The aim is to find, among 13 crystals of three elements, one with a longitudinal speed of sound of 3.746 km/s, within 0.300 km/s. Candidates are calculated one after the other with PET-MAD-S 1.6+D3(BJ) in UPET 0.3.1. The candidates and their known mean atomic masses:

```
candidate	structure	mean atomic mass (u)
CsSnI3	cubic perovskite	126.5
Hf3Si3N8	R-3m	52.3
Si3Ge3N8	R-3m	29.6
Cd2TeS	P3m1	96.1
TaNbN2	Imm2	75.5
Zr3Si3N8	R-3m	33.6
Hg4Te3Se	P-43m	158.0
GaAlAs2	P3m1	61.6
CsHgSb	P6_3/mmc	151.8
ScInN2	C2/m	46.9
LuSc3N4	P-43m	45.7
Sc5Al3N8	Cmm2	26.1
AlGa4P5	R3m	46.1
```

The search is guided by earlier results for crystals of three elements, in which a higher mean atomic mass mostly came with a lower longitudinal speed of sound.

First, AlGa4P5 is calculated. Result: 6.217 km/s. The result exceeds the target. Next comes Cd2TeS, whose mean atomic mass is higher at 96.1 u. Result: 3.548 km/s. The search ends with this crystal.